Setting the volume per atom of GaAlN2 (Cm): a search over biaxial strain in the (001) plane

The question is which biaxial strain in the (001) plane brings the volume per atom of GaAlN2 (Cm) to 11.558 Å³, within 0.030 Å³. Calculations with PBE in VASP answer it. Runs are available only at -1.2, 0, +1.2 and +2.4 %.

At 0 % the result is 11.193 Å³. The last result was too low. Given that stretching a crystal usually gives it more volume, +1.2 % is chosen next. It yields 11.368 Å³. A straight line through the last two runs reaches the target at about +2.5 %. The nearest available setting, +2.4 %, gives 11.541 Å³. This is within tolerance. The search ends.